# Young's modulus across crystals that contain indium: search for a target value

Sought here is a crystal among 16 crystals that contain indium with a Young's modulus of 94 GPa, within 10 GPa. Values come from PBEsol in the unnamed code, one candidate at a time. Each candidate's formation energy, known from earlier calculations, is shown in the table.

```
candidate           formation energy (eV/atom)
In5Ag2 (C2/m)                             0.04
Ga2In2Bi3As (Pmm2)                        0.02
In3AsP2 (I-4m2)                          -0.20
AlGaIn4As6 (Cm)                          -0.25
La2GaInO6 (R3)                           -2.51
ScInN2 (C2/m)                            -0.90
AlGaIn4As6 (P3m1)                        -0.22
ScInN2 (Imma)                            -0.90
YIn4N5 (I4/mmm)                          -0.23
Sc3InO (Pm-3m)                           -1.59
In2Au2Sn (P-3m1)                         -0.15
Ga2In4As3P3 (P3m1)                       -0.22
AlGa2In3P6 (C222)                        -0.32
GaIn4Sb2P3 (Imm2)                        -0.13
InB2SbP2 (P3m1)                           0.23
In2CuAu (P-3m1)                          -0.12
```

Guiding the choice is a trend from earlier results for crystals that contain indium: those with a higher formation energy mostly have a lower Young's modulus. First up: In2CuAu, with a Young's modulus of 51 GPa. Below target, so the search moves to a lower formation energy: AlGaIn4As6 (Cm) at -0.25 eV/atom gives 77 GPa. That is too low, so a crystal with a lower formation energy is next: AlGa2In3P6, whose formation energy is -0.32 eV/atom. It gives 101 GPa. That matches the target of 94 GPa, so this is the crystal the search was looking for. Total: three runs.